I ask which of 10 crystals that contain carbon has a longitudinal speed of sound of 8.88 km/s, within 0.30 km/s, and calculate the longitudinal speed of sound for one candidate at a time with PBE in VASP 6.6.1.

From earlier calculations, the candidates have the volumes per atom shown here.

```json
[
  {"candidate": "Hf2TiC3 (I4/mmm)", "volume per atom (Å³)": 11.849},
  {"candidate": "La3AlC (Pm-3m)", "volume per atom (Å³)": 28.162},
  {"candidate": "BaCNClO (P2_1/m)", "volume per atom (Å³)": 19.975},
  {"candidate": "SiGeC6 (P-4m2)", "volume per atom (Å³)": 8.390},
  {"candidate": "Nb2CN (P4/mmm)", "volume per atom (Å³)": 11.022},
  {"candidate": "Sc4C3N (Pm-3m)", "volume per atom (Å³)": 12.527},
  {"candidate": "HfWC2 (P4/mmm)", "volume per atom (Å³)": 11.347},
  {"candidate": "SiC (R-3m)", "volume per atom (Å³)": 11.091},
  {"candidate": "Ta4SiC3 (Pm-3m)", "volume per atom (Å³)": 12.678},
  {"candidate": "MoC (WC type)", "volume per atom (Å³)": 10.417}
]
```

Among crystals that contain carbon, a larger volume per atom has mostly gone with a lower longitudinal speed of sound in earlier results. I let this guide which candidate to try.

1. A first calculation, for Hf2TiC3, gives a longitudinal speed of sound of 6.78 km/s.
2. That is too low, so I turn to a crystal with a smaller volume per atom: SiGeC6, whose volume per atom is 8.390 Å³. It gives 11.71 km/s.
3. A straight line through the last two results puts the target at a volume per atom of about 10.376 Å³. Of the candidates left, MoC comes nearest with 10.417 Å³, and it gives 8.86 km/s.

This crystal meets the target of 8.88 km/s, so the search ends here.